For Si5Ge7 (Cm), the pressure is sought at which the lattice parameter a equals 14.5184 Å, within 0.0100 Å. Calculations with PET-OMAD-S, carried out in UPET 0.3.1, provide the answer. The available settings are restricted to 0, 1, 2 and 3 GPa, and no intermediate values can be computed.

The search begins at 0 GPa, where the value obtained is 14.6010 Å. The next run uses 2 GPa and gives 14.4829 Å. This setting was chosen because the value so far was too high, and pressure usually shortens the lattice parameters. On a linear estimate from the preceding two runs, the target should be met near 1.4 GPa. The next run is at 1 GPa, the nearest setting available, and gives 14.5400 Å. The search ends without a setting that satisfies the tolerance. The closest result, 14.5400 Å, belongs to 1 GPa. The target of 14.5184 Å lies between the results for 1 GPa and 2 GPa, and a straight line between them meets it at about 1.4 GPa.

For reference, every run is collected below in the order of execution.

| pressure (GPa) | a (Å) |
|---|---|
| 0 | 14.6010 |
| 2 | 14.4829 |
| 1 | 14.5400 |